Aim of this experiment: find the pressure that brings the mean nearest-neighbour distance of VMo4Si10 (I4/mmm) to 2.538 Å (tolerance 0.001 Å). Method: PBEsol, as implemented in Quantum ESPRESSO 7.5. Each run must use one of the settings 0, 2.5, 5 and 7.5 GPa. Other settings are not available.

The starting point is 0 GPa, with a result of 2.566 Å. Known from physics: pressure usually brings the atoms closer together. With the current value too high, the search moves to 2.5 GPa and obtains 2.556 Å. The last two runs, joined by a straight line, point to roughly 7.0 GPa. At 7.5 GPa, the nearest setting available, the result is 2.538 Å. At 7.5 GPa, with 2.538 Å, the target of 2.538 Å is met after three runs.